Picking a crystal by its Debye temperature from among crystals that contain mercury

My aim was a crystal with a Debye temperature of 253.3 K, within 4.0 K, chosen from 10 crystals that contain mercury. I calculated each candidate's Debye temperature in turn with Stillinger-Weber in LAMMPS. For each candidate, the mean nearest-neighbour distance is known from earlier calculations. Here are the values.

| candidate | mean nearest-neighbour distance (Å) |
|---|---|
| Hg2TeS (R3m) | 2.603 |
| ZnHg3Te4 (P-4m2) | 2.743 |
| Zn5HgTe5S (Cm) | 2.566 |
| Hg8Te6SeS (Pmm2) | 2.687 |
| ZnCd2Hg2S5 (Cm) | 2.457 |
| ZnCd2Hg3Te6 (P1) | 2.736 |
| Hg6Se5S (P3m1) | 2.607 |
| ZnCd4HgSe5S (P1) | 2.531 |
| Zn2CdHg3Te3S3 (Cm) | 2.504 |
| Zn5CdHg2Se8 (Pm) | 2.481 |

Earlier results offer a useful hint for crystals that contain mercury. Those with a larger mean nearest-neighbour distance mostly have a lower Debye temperature, so I chose with that in mind. I started with Hg2TeS, which gives 154.7 K. The value is too low, so the next candidate has a smaller mean nearest-neighbour distance: ZnCd2Hg2S5, at 2.457 Å, giving 254.1 K. This crystal fits the target of 253.3 K, and I stopped there after two runs.